## A search by elastic constant C12 among crystals that contain lithium

The task is to find, among 13 crystals that contain lithium, one with an elastic constant C12 of 37.82 GPa, within 2.00 GPa. Candidates are calculated one by one with LDA in the unnamed code. From earlier calculations, the formation energy is known for every candidate. It is listed below.

```
candidate       structure  formation energy (eV/atom)
LiBiSO             P4/nmm                       -1.31
NaLiTaNbO6             R3                       -2.90
Li8SnO6            P6_3cm                       -2.07
Na2Li2Ta3NbO12         R3                       -2.93
LiNiCu2            P4/mmm                       -0.02
Li8TiO6            P6_3cm                       -2.43
LiNO3                R-3c                       -1.35
LiFeSeS              P3m1                       -0.57
LiPt7               Fm-3m                       -0.26
Na2Li2TaNb3O12         R3                       -2.87
LiAg7               Fm-3m                       -0.08
LiAg               P4/mmm                       -0.22
Li8GeO6            P6_3cm                       -2.19
```

Among crystals that contain lithium, earlier results link the two properties. When the formation energy is higher, the elastic constant C12 is mostly higher. The choice follows this. First candidate: LiNiCu2, giving 106.27 GPa. The result is above the target. So the next pick is LiNO3, with a lower formation energy of -1.35 eV/atom. It gives 36.66 GPa. The result is within the tolerance. The search ends with this crystal.